Using UPET with PET-OMat-S, the longitudinal speed of sound was computed candidate by candidate to find which of 12 crystals of space group R3m that contain platinum comes to 4.496 km/s within 0.090 km/s.

The mean nearest-neighbour distance of each candidate, known from earlier calculations, is listed in the following table.

```
candidate,mean nearest-neighbour distance (Å)
ZnIn3Pt2,2.717
Ni2PdPt,2.531
CoCuPt2,2.582
V2NiPtSi2,2.384
Al5NiPt,2.619
CoNi2Pt,2.506
CoNiPtSi3,2.324
AlCoPt2,2.548
Y2Pt2BiSb,2.860
GdYPt2Sb2,2.863
LiIn3Pt2,2.719
Ni2PtRu2Si10,2.389
```

In earlier results for crystals of space group R3m that contain platinum, a larger mean nearest-neighbour distance usually came with a lower longitudinal speed of sound. Candidates were selected with this in mind.

Calculation starts with ZnIn3Pt2, which gives 3.247 km/s. Since the value is below the target, the next choice is Ni2PtRu2Si10, whose mean nearest-neighbour distance is smaller at 2.389 Å. The result is 5.649 km/s. A linear estimate from the last two results places the target near a mean nearest-neighbour distance of 2.546 Å, so AlCoPt2, at 2.548 Å the closest among those left, is calculated next. It yields 4.513 km/s. The search thus ends with this crystal, which meets the target within the tolerance.